Question: which of 8 point defects in crystals that contain sulfur has a maximum gap near the Fermi level of 0.90 eV, within 0.02 eV? The maximum gap near the Fermi level is calculated with N12 in VASP, one candidate at a time.

Distance to the site's neighbours for each candidate, from earlier calculations:

| candidate | crystal structure | defect | mean distance to neighbours (Å) |
|---|---|---|---|
| AlCu2BS4 | I-4 | Sn-doped, cell of 32 atoms | 2.528 |
| CuInS2 | P-4m2 | P-doped, cell of 32 atoms | 2.339 |
| SnS2 | Fd-3m | Ru-doped, cell of 24 atoms | 2.359 |
| Ag3PS4 | Pmn2_1 | Sb-doped, cell of 32 atoms | 2.511 |
| ZnCd5Se2S4 | Cm | Cl-doped, cell of 24 atoms | 2.751 |
| CdS | zinc blende | Fe-doped, cell of 32 atoms | 2.307 |
| Cu2HgGeS4 | I-42m | In-doped, cell of 32 atoms | 2.523 |
| Cu2GeSe2S | Cmc2_1 | N-doped, cell of 36 atoms | 1.946 |

The choice follows a trend seen in earlier results for point defects in crystals that contain sulfur. There, a larger distance to the site's neighbours mostly means a larger maximum gap near the Fermi level. Starting with In-doped Cu2HgGeS4 gives a maximum gap near the Fermi level of 0.27 eV. Too low. Next is a crystal with a larger distance to the site's neighbours, Cl-doped ZnCd5Se2S4 at 2.751 Å. Result: 1.06 eV. Too high. Next is a crystal with a smaller distance to the site's neighbours, Sn-doped AlCu2BS4 at 2.528 Å. Result: 0.92 eV. This is the one that was looked for, with the target of 0.90 eV met.